This entry searches 11 crystals that contain aluminium for a Young's modulus of 66.8 GPa within 3.0 GPa, calculating one candidate at a time by LDA in CP2K. From earlier calculations, the candidates have the formation energies shown here.

| candidate | formation energy (eV/atom) |
|---|---|
| AlInP2 (P3m1) | -0.3952 |
| Ca3Al (Fm-3m) | -0.0644 |
| AlGaBiAs (I2_12_12_1) | -0.1750 |
| YAlO3 (Imma) | -3.7107 |
| AlGaIn2Bi2As2 (Pmm2) | -0.0938 |
| Al2AsP (Pmn2_1) | -0.5645 |
| Al3BAs2P2 (Pmm2) | -0.3116 |
| Al2GaSb2As (Cm) | -0.2541 |
| AlGaIn2Sb4 (R3m) | -0.1197 |
| Al2Ga2SbP3 (Pm) | -0.4097 |
| Al2SbAs (R3m) | -0.3110 |

In earlier results for crystals that contain aluminium, crystals with a higher formation energy mostly had a lower Young's modulus. I rely on this when picking the next candidate. YAlO3 comes first and gives 282.2 GPa. To bring the value down I take AlGaBiAs, whose formation energy of -0.1750 eV/atom is higher. It yields 84.5 GPa. That is too high, so I turn to a crystal with a higher formation energy: Ca3Al, whose formation energy is -0.0644 eV/atom. It gives 39.5 GPa. That is too low, so I turn to a crystal with a lower formation energy: AlGaIn2Sb4, whose formation energy is -0.1197 eV/atom. It gives 66.5 GPa. With this result the crystal matches the target, and I stop.